The question is which of 12 crystals that contain cadmium has a formation energy of -0.377 eV/atom within 0.050 eV/atom. To answer it, we calculate the formation energy with optB88-vdW in SIESTA, taking the candidates one by one. Before starting, we list the volume per atom of each candidate, which is known from earlier calculations.

| candidate | volume per atom (Å³) |
|---|---|
| LaCd (CsCl type) | 29.7 |
| Mn2CdHgS4 (P3m1) | 24.2 |
| CdTiO3 (R-3) | 12.1 |
| CdGe2SnO5 (P3m1) | 14.9 |
| Cd2SnO4 (Pbam) | 13.3 |
| Cd3Ag2Sn (C2/m) | 21.3 |
| CdPbPF (P4/nmm) | 20.8 |
| CdSnO3 (C2/m) | 14.2 |
| CdPSe3 (R-3) | 24.9 |
| ZnCdSeS (R3m) | 24.9 |
| CdS (rock salt) | 20.9 |
| Zn2CdHgS4 (P3m1) | 23.4 |

Since earlier results for crystals that contain cadmium mostly pair a larger volume per atom with a higher formation energy, we can use the volume per atom to steer the search among these candidates.

The first candidate is ZnCdSeS, and the calculation gives a formation energy of -0.724 eV/atom. To raise the result, a candidate with a larger volume per atom is selected: LaCd (29.7 Å³), giving -0.343 eV/atom. Since this is within the tolerance of the target, this crystal is the one we were looking for.